For Ga4TeSeS2 (single layer), the strain along a shortest lattice vector under uniaxial stress is sought at which the minimum direct gap amounts to 1.796 eV, with a tolerance of 0.005 eV. Calculations with MS2 in VASP serve to find it. The structures used here had previously been relaxed with PBEsol. The settings open to calculation are restricted to -1.5, -0.75, 0, +0.75 and +1.5 %.

A value of 1.823 eV results from the first run, at 0 %. The value obtained is too high. To establish which way to go, a further run is carried out at -1.5 %, which yields 1.763 eV. A straight line through the last two runs reaches the target at about -0.67 %. The nearest available setting is -0.75 %, which gives 1.795 eV. Since this falls within the tolerance, the search is complete, three runs having been made.

All runs described in the preceding paragraphs are collected in the following table, in the order in which they were performed.

```
strain (%),minimum direct gap (eV)
0,1.823
-1.5,1.763
-0.75,1.795
```